For AlIn7As8 (Pmm2), the biaxial strain in the (001) plane is changed until the volume per atom comes to 28.3 Å³, within 0.1 Å³. Method: WC. Program: SIESTA. Runs are available only at 0, +1.5, +3 and +4.5 %.

The first run is at 0 %. It gives 28.0 Å³. So far the value is too low. The search moves to +3 % because stretching a crystal usually gives it more volume. Result: 28.6 Å³. A linear estimate from the last two runs puts the target at about +1.5 %. The next run is at +1.5 %, the nearest setting. Result: 28.3 Å³. That is close enough to 28.3 Å³. Search done after three runs.

All runs are listed below in the order in which they were made.

```
strain (%),volume per atom (Å³)
0,28.0
3,28.6
1.5,28.3
```